For WSe2 (P6_3/mmc), we seek the number of layers at which the electron affinity comes to 3.770 eV within 0.010 eV, using optB88-vdW calculations in CP2K 2026.2. Calculations are available only at 1, 2, 3 and 5 layers, so the answer must be chosen from these settings.

A first calculation at 5 layers yields 3.965 eV. The opening run, at the outermost setting, returned a value that is too high. The remaining candidates all lie on one side of it, so 3 layers follows, with a result of 3.907 eV. A further step in the same direction, to 2 layers, gives 3.829 eV, the last one having fallen short of the target. The change was in the right direction yet fell short, and 1 layer is tried next, with 3.772 eV as the result. The result is within the tolerance, which ends the search after four runs.